### Matching a target gap between filled and empty levels within a set of silicon-doped crystals that contain oxygen

Which of 10 silicon-doped crystals that contain oxygen has a gap between filled and empty levels of 2.481 eV, to within 0.100 eV? To answer this, the gap between filled and empty levels is calculated candidate by candidate with PBEsol, using GPAW. The table below gives, for each candidate, the change in volume per atom obtained in earlier calculations.

```
candidate  crystal structure                      defect  change in volume (%)
GeO2                P4_2/mnm  Si-doped, cell of 24 atoms                -2.059
BPO4                     I-4  Si-doped, cell of 30 atoms                 2.692
GeSnO4                  Cmmm  Si-doped, cell of 24 atoms                -1.926
CdAs2O6                P-31m  Si-doped, cell of 27 atoms                -1.588
TaBO4               I4_1/amd  Si-doped, cell of 36 atoms                 3.524
HfO2                  P2_1/c  Si-doped, cell of 24 atoms                -2.610
MgZnGe2O6                 R3  Si-doped, cell of 40 atoms                -1.157
ZnGeO3                   R-3  Si-doped, cell of 40 atoms                -1.057
TiO2                P4_2/mnm  Si-doped, cell of 24 atoms                -2.949
GePbB2O6                 R-3  Si-doped, cell of 40 atoms                 4.184
```

Earlier results for silicon-doped crystals that contain oxygen show that those with a larger change in volume per atom mostly have a smaller gap between filled and empty levels, and this guides the choice of the next candidate.

As the first candidate we take Si-doped HfO2. Its gap between filled and empty levels comes out at 4.030 eV. The result is above the target, so we continue with Si-doped ZnGeO3, a candidate with a larger change in volume per atom (-1.057 %), and obtain 2.491 eV. That agrees with the target of 2.481 eV closely enough, so this is the crystal in question, and the search stops.